Screening crystals that contain lanthanum by maximum zone-centre phonon frequency without LO shift

The aim is to find, among 16 crystals that contain lanthanum, one with a maximum zone-centre phonon frequency without LO shift of 1363 cm⁻¹ ± 20 cm⁻¹. Candidates are calculated one by one with r2SCAN+D3(BJ)-ATM in the unnamed code. The mean nearest-neighbour distance of each candidate is known from earlier calculations:

```
candidate	mean nearest-neighbour distance (Å)
Li3LaBi2 (P-3m1)	2.92
LaYAl2O6 (P4/mmm)	2.01
LaAl2BiO6 (P4/mmm)	2.03
LaScAl2O6 (P4/mmm)	1.98
LaLuAl2O6 (P4/mmm)	2.00
Ba2LaTaO6 (R-3)	2.18
LaLuSc2O6 (R3)	2.11
Sr2LaNbO6 (Fm-3m)	2.22
KLaHf2O6 (P4/mmm)	2.21
La4Te3N2 (Pnnm)	2.69
La4Se3N2 (Pnnm)	2.61
La2YAl3O9 (P-3m1)	2.02
NaLaZr2O6 (Amm2)	2.13
KLaZnH6 (P3m1)	1.97
LaSc2BiO6 (R3)	2.13
LaCuO2 (P6_3/mmc)	1.95
```

The choice is guided by earlier results for crystals that contain lanthanum. In these, the maximum zone-centre phonon frequency without LO shift is mostly lower where the mean nearest-neighbour distance is larger.

A first calculation on NaLaZr2O6 gives 774 cm⁻¹.

The result falls short of the target. We move to KLaZnH6, with a smaller mean nearest-neighbour distance of 1.97 Å, and get 1354 cm⁻¹.

With 1354 cm⁻¹, KLaZnH6 meets the target of 1363 cm⁻¹. This took two runs.